We looked for the pressure at which the density of LiI (rock salt) comes to 4.15 g/cm³, allowing a tolerance of 0.03 g/cm³. Each run used PBE in the unnamed code. Bear in mind that we can only look at -2, 0, 0.9, 2.1 and 4.5 GPa, since those are the settings for which runs can be done here.

At 0 GPa, the starting point, the result is 4.08 g/cm³. The value so far is too low. Since pressure raises the density, the next setting to try is 2.1 GPa, which gives 4.44 g/cm³. Since the runs at 0 GPa and 2.1 GPa bracket the target, we tried 0.9 GPa, which lies between them, and obtained 4.25 g/cm³. Neither 0 GPa nor 0.9 GPa gives a result within the tolerance, although these two neighbours enclose the target of 4.15 g/cm³. A straight line between their results reaches the target near 0.37 GPa. The best available setting is 0 GPa, which gives 4.08 g/cm³.